Search among crystals that contain zirconium for a target mean nearest-neighbour distance

Which of 10 crystals that contain zirconium has a mean nearest-neighbour distance of 2.5607 Å, within 0.0300 Å? The mean nearest-neighbour distance is calculated with SevenNet-l3i5+D3(BJ) in SevenNet 0.13.0, one candidate at a time.

The following table gives the known mean atomic mass of each candidate.

| candidate | mean atomic mass (u) |
|---|---|
| Ba2ZrSnO6 (Fm-3m) | 58.06 |
| ZrS2 (CdI2 type) | 51.78 |
| Ba2ZrTiO6 (Pmm2) | 50.97 |
| ZrSn3S8 (C2/m) | 58.65 |
| Zr2SiGeO8 (I-4m2) | 34.26 |
| ZrHfSiGeO8 (I-4m2) | 41.54 |
| ZrTi2Si3O12 (P1) | 25.73 |
| BaCaZr2O6 (P4/mmm) | 45.59 |
| ZrHfO4 (Pc) | 55.62 |
| Zr3HfO8 (P-4m2) | 48.35 |

Within crystals that contain zirconium, earlier results show mean atomic mass and mean nearest-neighbour distance mostly rising together, a higher mean atomic mass with a larger mean nearest-neighbour distance. This guides the search.

1. Starting with ZrTi2Si3O12 gives a mean nearest-neighbour distance of 1.6881 Å.
2. The result lies below the target, so ZrHfO4 is tried next, as its mean atomic mass is higher (55.62 u). It gives 2.0784 Å.
3. The value falls short of the target, so the next candidate has a higher mean atomic mass. ZrSn3S8, at 58.65 u, gives 2.5723 Å.

This meets the target within the tolerance, so the search ends here with this crystal.